## Density screening across crystals that contain arsenic

Among 11 crystals that contain arsenic, I searched for a density of 4.28 g/cm³ within 0.08 g/cm³, running r2SCAN+D3(BJ) in VASP 6.6.1 for one candidate at a time. The mean atomic mass of each candidate is already known:

| candidate | mean atomic mass (u) |
|---|---|
| As2O3 (Fd-3m) | 39.57 |
| AsTe (P6_3/mmc) | 101.26 |
| Ga2AsP (P3m1) | 61.34 |
| Al2GaAs3 (P3m1) | 58.08 |
| Sb5As3Se12 (Pm) | 89.06 |
| NbAsS4 (Cm) | 49.34 |
| MgSiAs2 (I-42d) | 50.56 |
| Al3B3As2N4 (P3m1) | 26.60 |
| AsPTe3 (C2/m) | 97.74 |
| Al2InAsP4 (P3m1) | 45.95 |
| AlGaInAs3 (P3m1) | 72.72 |

The choice is guided by earlier results for crystals that contain arsenic, where a higher mean atomic mass mostly came with a higher density.

1. Starting with AsTe, the density comes out as 5.44 g/cm³.
2. The result is too high. Ga2AsP, whose mean atomic mass is 61.34 u and so lower, gives 4.81 g/cm³.
3. A linear estimate through the last two runs gives about 27.76 u in mean atomic mass. The closest candidate not yet run is Al3B3As2N4, at 26.60 u. It gives 3.41 g/cm³.
4. From a straight-line estimate the target should lie at a mean atomic mass of about 48.19 u. Next is NbAsS4 (49.34 u), giving 3.92 g/cm³.
5. A straight line through the last two results puts the target at a mean atomic mass of about 65.39 u. The closest remaining candidate is Al2GaAs3 (58.08 u), which gives 4.28 g/cm³.

That is close enough to 4.28 g/cm³ to be within the tolerance, so this crystal is the one sought.